At which biaxial strain in the (010) plane does the volume per atom of ZnCd3Te2Se2 (Cmm2) reach 31.060 Å³, within 0.030 Å³? PBE calculations in VASP 6.6.1 answer this. The answer is limited to the computed settings, which are -0.5, 0, +0.5 and +1 %.

The first run, at 0 %, gives 31.218 Å³. So far the value is too high. It is known that stretching a crystal usually gives it more volume. Accordingly -0.5 % is tried next and yields 31.042 Å³. With this run the target of 31.060 Å³ is reached within the tolerance, after two runs in all.